Target for Cu (fcc): volume per atom of 12.16 Å³, tolerance 0.07 Å³. The setting varied is isotropic strain. Calculations use PBEsol in the unnamed plane-wave code. Runs are possible only at -3, -2.5, -2, -1.5, -1, -0.5, 0, +1.5, +2 and +2.5 %.

At 0 % the result is 11.32 Å³. As a stretched lattice has more volume per atom, a value that is too low calls for a step toward +1.5 %. That run gives 11.83 Å³. Straight-line estimate: +2.47 %. Next run at +2.5 %, the nearest available, returns 12.19 Å³. At +2.5 % the result, 12.19 Å³, meets the target of 12.16 Å³.